Our task is to find the isotropic strain at which MgO (rock salt) has a pressure of 5.0 GPa, within 0.8 GPa. We shall do this by running r2SCAN calculations in the unnamed plane-wave code. Runs are possible at -3, -2.5, -2, -1.5, -1 and −0.5 %, and at no other settings in between or beyond these.

At −2.5 %, the first run comes out at 14.8 GPa.

With the value currently too high, we can use the fact that compressing the lattice raises the pressure. This points us to −1.5 %, which gives 8.3 GPa.

Fitting a straight line to the last two runs puts the target at about −0.99 %. Running at the nearest available setting, −1 %, we obtain 5.3 GPa.

This is within the tolerance, so the search ends here.

The runs discussed above are collected in the table below, in the order in which they were carried out.

```
strain (%)  pressure (GPa)
−2.5                  14.8
−1.5                   8.3
−1                     5.3
```